## Finding the biaxial strain in the (001) plane that gives Cu2O (Pn-3m) the wanted band gap

Task: find the biaxial strain in the (001) plane at which the band gap of Cu2O (Pn-3m) reaches 0.31 eV, within 0.01 eV. Each trial is a PBE calculation in Quantum ESPRESSO. For this exercise, the available settings are limited to 0, +1.5, +3 and +4.5 %.

Starting at +1.5 %, the result is 0.44 eV.
Next, to find out which way to move from a value that is too high, we run at +3 %: 0.37 eV.
A straight line through the last two runs reaches the target at about +4.3 %. The nearest available setting is +4.5 %, which gives 0.31 eV.
The target of 0.31 eV is now met within the tolerance, and the search is complete.